The aim of this search is to find the strain along [100] under uniaxial stress at which the transverse strain of GaRu2Bi (P2_1) reaches 0.6 %, within 0.1 %. Each run is a PET-OMAD-S calculation in UPET. Runs are available only at the following settings: -1.5, -0.75, +0.75 and +1.5 %.

The starting point is +1.5 %, and the result there is -0.5 %. So far the value is too low. It is known that a crystal that is stretched in one direction usually shrinks across it, and this points to -0.75 % as the next setting. The run there returns 0.3 %. A straight line through the last two runs reaches the target at about -1.59 %. The nearest available setting is -1.5 %, which gives 0.6 %. That is close enough to the target of 0.6 %, and the search stops after three runs.

All of the runs from the steps above are collected here in the order they were carried out.

```
strain (%),transverse strain (%)
1.5,-0.5
-0.75,0.3
-1.5,0.6
```